I am looking for a crystal among 8 crystals of three elements whose maximum zone-centre phonon frequency without LO shift is 249.8 cm⁻¹, within 9.0 cm⁻¹. Each candidate is calculated in turn with PET-OMat-S in UPET.

Below, the candidates are listed with their bulk modulus, taken from earlier calculations.

| candidate | structure | bulk modulus (GPa) |
|---|---|---|
| SrRhAs | P6_3/mmc | 67 |
| BaZrO3 | cubic perovskite | 148 |
| W2Si3Ge | P2/m | 201 |
| Ti3TaSi4 | Pmm2 | 145 |
| ZnAl3Co12 | P4/mmm | 173 |
| Ag2AuPd | P-6m2 | 116 |
| FeCoB | Cm | 241 |
| Al4PdIr | P4/mmm | 120 |

Earlier results for crystals of three elements show that those with a higher bulk modulus mostly have a higher maximum zone-centre phonon frequency without LO shift. This guides the choice of the next candidate. First candidate: W2Si3Ge, with a maximum zone-centre phonon frequency without LO shift of 406.4 cm⁻¹. The result is above the target. I turn to a crystal with a lower bulk modulus, Al4PdIr (120 GPa), which gives 363.9 cm⁻¹. That is too high, so the next candidate should have a lower bulk modulus: SrRhAs, with 67 GPa. It gives 244.3 cm⁻¹. That matches the target of 249.8 cm⁻¹, and the search stops after three runs.